The bulk modulus of 10 crystals that contain ytterbium is calculated one candidate after another with MACE-MPA-0 in MACE, until one is within 4.00 GPa of 137.65 GPa. Earlier calculations provide the formation energy for all candidates, as listed below.

| candidate | formation energy (eV/atom) |
|---|---|
| YbLaTi2O6 (P4/mmm) | -3.4018 |
| YbScSi2 (Amm2) | -0.6288 |
| Yb4SO3 (Pm-3m) | -2.7944 |
| YbZrSi2 (Amm2) | -0.6366 |
| YbLaAl2O6 (P-3m1) | -3.0060 |
| YbGdAl2O6 (P-3m1) | -3.0788 |
| Yb4S3O (Pm-3m) | -2.2592 |
| YbLuAl2O6 (P-3m1) | -3.1770 |
| RbYb2TlSe2S2 (R3m) | -1.2240 |
| Yb3SnO (Pm-3m) | -1.8444 |

For crystals that contain ytterbium, earlier results indicate that the bulk modulus is mostly lower when the formation energy is higher. This rule guided the next choice. The first candidate is Yb3SnO, with a bulk modulus of 68.52 GPa. Since the value is too low, the next candidate should have a lower formation energy. YbLuAl2O6 (-3.1770 eV/atom) is chosen and gives 155.66 GPa. From the last two results, a linear estimate gives roughly -2.9016 eV/atom for the formation energy. The candidate left that comes nearest is YbLaAl2O6 (-3.0060 eV/atom). It gives 119.28 GPa. A straight line through the last two results puts the target at a formation energy of about -3.0923 eV/atom. Of the candidates left, YbGdAl2O6 comes nearest, with -3.0788 eV/atom, and it gives 136.98 GPa. YbGdAl2O6 gives 136.98 GPa and meets the target after four runs.